The task is to find which of 8 crystals of the CsCl type that contain palladium has an elastic constant C44 of 91.72 GPa, give or take 2.00 GPa. Each candidate is calculated in turn with LDA, using VASP.

Earlier calculations already provide the mean nearest-neighbour distance of each candidate, as listed below.

| candidate | mean nearest-neighbour distance (Å) |
|---|---|
| GaPd | 2.6310 |
| BePd | 2.4054 |
| CuPd | 2.5415 |
| MnPd | 2.6000 |
| CaPd | 2.9608 |
| CdPd | 2.7582 |
| FePd | 2.5672 |
| AlPd | 2.6167 |

Previous results for crystals of the CsCl type that contain palladium point to a pattern. Those with a larger mean nearest-neighbour distance tend to have a lower elastic constant C44, and this pattern steers the search.

The calculation for MnPd, the first candidate, gives 101.61 GPa. The result is above the target. Turning to a crystal with a larger mean nearest-neighbour distance, we pick GaPd (2.6310 Å) and get 49.92 GPa. This is too low, so the next candidate should have a smaller mean nearest-neighbour distance: AlPd, with 2.6167 Å. It gives 92.62 GPa. With this, the target of 91.72 GPa is met within the tolerance, and the search among the crystals is over.